This search asks which biaxial strain in the (10-10) plane gives Ta6CN2 (P312) a volume per atom of 13.309 Å³, to within 0.030 Å³. Each step is an r2SCAN calculation in VASP 6.6.1. We can compute the crystal only at -1.6, -0.8, 0, +0.8 and +1.6 %.

A first calculation at 0 % yields 13.465 Å³. So far the result is too high, and physics points the way: stretching a crystal usually gives it more volume. The search therefore tries -1.6 % and obtains 13.196 Å³. Drawing a straight line through the two latest points puts the target near -0.93 %. At -0.8 %, the nearest setting we can use, the value is 13.328 Å³. That is within the tolerance, so the search stops here.

Every run mentioned so far appears in the table below, listed in the order it took place.

<table>
<tr><th>strain (%)</th><th>volume per atom (Å³)</th></tr>
<tr><td>0</td><td>13.465</td></tr>
<tr><td>-1.6</td><td>13.196</td></tr>
<tr><td>-0.8</td><td>13.328</td></tr>
</table>